Which of 10 crystals of the CdI2 type has a Fermi velocity of 1.8 ×10⁵ m/s, within 0.1 ×10⁵ m/s? Candidates are calculated one at a time with r2SCAN+D3(BJ) using VASP 6.6.1. The table below lists the volume per atom of each candidate. These values come from earlier calculations.

| candidate | volume per atom (Å³) |
|---|---|
| PtSe2 | 20.96 |
| CoO2 | 9.56 |
| RuS2 | 16.61 |
| TiTe2 | 26.98 |
| ZrTe2 | 30.73 |
| TaO2 | 12.47 |
| HfTe2 | 30.70 |
| RuSe2 | 19.26 |
| VS2 | 16.83 |
| SnTe2 | 30.67 |

Among crystals of the CdI2 type, a larger volume per atom usually goes with a higher Fermi velocity. The search uses this to pick the next candidate. The first candidate is ZrTe2. Its Fermi velocity comes out as 3.9 ×10⁵ m/s. This is too high. So a crystal with a smaller volume per atom is next: RuSe2, with 19.26 Å³. It gives 2.9 ×10⁵ m/s. The value exceeds the target. The search moves to a smaller volume per atom. TaO2 has 12.47 Å³ and gives 3.0 ×10⁵ m/s. This goes against the rule of thumb. TaO2 moved the result away from the target. Factors other than the volume per atom play a part. CoO2 follows, as its volume per atom of 9.56 Å³ is smaller and the last result was too high. The result is 1.8 ×10⁵ m/s. The search is complete after four runs. This crystal meets the target.